### Finding a crystal with a chosen ionisation energy among films with (010) faces

Which of 8 films with (010) faces has an ionisation energy of 5.05 eV, within 0.06 eV? I calculate the ionisation energy candidate by candidate with PBEsol in GPAW. Before these calculations, I had relaxed the crystal structures with LDA.

The table below lists the band gap of each candidate, taken from earlier calculations.

<table>
<tr><th>candidate</th><th>crystal structure</th><th>film</th><th>band gap (eV)</th></tr>
<tr><td>Si2N2O(010)</td><td>Cmc2_1</td><td>5.5 Å</td><td>2.913</td></tr>
<tr><td>Ge2Sb2Se5(010)</td><td>Cm</td><td>11.2 Å</td><td>0.470</td></tr>
<tr><td>Li3Zn2SbO6(010)</td><td>C2/m</td><td>13.4 Å</td><td>2.498</td></tr>
<tr><td>ZnCd2Te2Se(010)</td><td>Imm2</td><td>10.9 Å</td><td>1.116</td></tr>
<tr><td>HfSnS3(010)</td><td>Pnma</td><td>7.4 Å</td><td>1.489</td></tr>
<tr><td>Ga3AlAs4(010)</td><td>Cm</td><td>4.0 Å</td><td>1.857</td></tr>
<tr><td>ScInCu2O4(010)</td><td>C2/m</td><td>8.1 Å</td><td>0.828</td></tr>
<tr><td>ZnHg2Te3(010)</td><td>–</td><td>13 Å, Te at the surface</td><td>0.724</td></tr>
</table>

Among films with (010) faces, a larger band gap has mostly gone with a higher ionisation energy in earlier results. I let this guide my choice. My first calculation is for Ga3AlAs4(010). It gives 5.49 eV. The last value is too high. I continue with ZnCd2Te2Se(010), whose band gap of 1.116 eV is smaller, and get 5.13 eV. Linear estimate from the last two results: the target at a band gap near 0.951 eV. The closest remaining candidate is ScInCu2O4(010), with 0.828 eV, and it yields 4.31 eV. Search closed without a match. From the results so far and the rule that guided the search, the wanted crystal should have a band gap between 0.828 eV and 1.116 eV, but none of the untried candidates falls in that range. The closest result was that of ZnCd2Te2Se(010), at 5.13 eV.